For Zn3SeS2 (Cm) I looked for the share of S replaced by Sb that gives a lattice parameter c of 9.3959 Å, accepting a deviation of up to 0.0200 Å. The calculations were done with PBEsol in VASP. For this check, calculations are possible at 0, 8.33, 12.5 and 25 % only, and I cannot add intermediate settings.

Starting point: 0 %, with a result of 9.1884 Å. I began at one end of the available settings. The value was too low, so the only settings left to try were on one side, and I continued with 8.33 %. It gave 9.3160 Å. The straight line through the last two results meets the target at about 13.5 %. At 12.5 %, the closest setting, the result is 9.4039 Å. That meets the target within tolerance. I ended the search after three runs.

I list the runs here in the sequence in which I carried them out.

| share replaced (%) | c (Å) |
|---|---|
| 0 | 9.1884 |
| 8.33 | 9.3160 |
| 12.5 | 9.4039 |